Finding the share of Zr replaced by Nb that gives ZrC (rock salt) a chosen Drude plasma energy

Calculations with PBE in VASP are used to find the share of Zr replaced by Nb at which ZrC (rock salt) has a Drude plasma energy of 5.0 eV. A deviation of up to 0.2 eV is accepted. A run can be set up at 0, 33.3, 66.7 and 100 %, but not at any other setting.

Starting at 0 %, the calculation gives 3.1 eV. The first run used a setting at one end of the range, and its result was too low. Only settings on one side of it remain. The next run uses 33.3 % and gives 5.1 eV. That meets the target within the tolerance, so the search finishes with two runs. If one interpolates between the runs, exactly 5.0 eV falls at about 31.6 %.